The aim is to find, among 8 crystals that contain oxygen, a crystal whose effective electron mass is 0.571 mₑ to within 0.010 mₑ. Candidates are calculated one after another using AM05 in ABINIT 10.8.3. All calculations start from geometries previously relaxed with PBEsol.

Previous calculations give the following band gaps for the candidates.

```
candidate         structure  band gap (eV)
Mg2ZnSnO4              I4mm            1.6
TiO2               I4_1/amd            2.1
TiSiO4                F-43m            4.1
YInH6O6                 P-6            3.0
MgZnO2                   Pm            1.8
Ba2ZrTiO6             Fm-3m            2.3
SrTiO3     cubic perovskite            1.9
BaO               NiAs type            2.4
```

In earlier results for crystals that contain oxygen, the band gap and the effective electron mass mostly rise together, so that a larger band gap tends to accompany a larger effective electron mass. This informs the choice of candidate.

The search starts with MgZnO2, and the result is 0.270 mₑ. Being too low, the last result points to a larger band gap. TiO2, with 2.1 eV, is calculated next and gives 0.565 mₑ. With this result inside the tolerance, the crystal is identified and the search stops.